## Tuning the static permittivity of ZrHfO4 (Pc) by biaxial strain in the (001) plane

This section finds the biaxial strain in the (001) plane at which the static permittivity of ZrHfO4 (Pc) comes to 23.39, within 0.08, using calculations with PBEsol in the unnamed plane-wave code. Calculations are available only at -1, -0.5, 0, +0.5 and +1 %.

At 0 %, the first calculation gives 24.10. This is above the target. One run does not show which way to go, so a second run is made at −1 %. It gives 23.21.

With the target between the results at −1 % and 0 %, −0.5 % is chosen next, between the two. It yields 23.62. The search ends without a match. Between −1 % and −0.5 %, two adjacent settings, the result crosses the target of 23.39, although neither comes within the tolerance. Of the two, −1 % comes closest with 23.21. Interpolating linearly gives a setting of about −0.78 %.